The target is a lattice parameter c of 6.49 Å ± 0.01 Å for MgVAsO6 (Cm). The pressure is varied, and each setting is evaluated with PBEsol in Quantum ESPRESSO. No settings other than 0, 1.5, 3 and 4.5 GPa are accessible in the calculations.

The first run, at 3 GPa, gave 6.45 Å.
As the result is too low and pressure usually shortens the lattice parameters, the search was moved accordingly. With 1.5 GPa, 6.49 Å was obtained.
This lies within the tolerance, and the search was completed.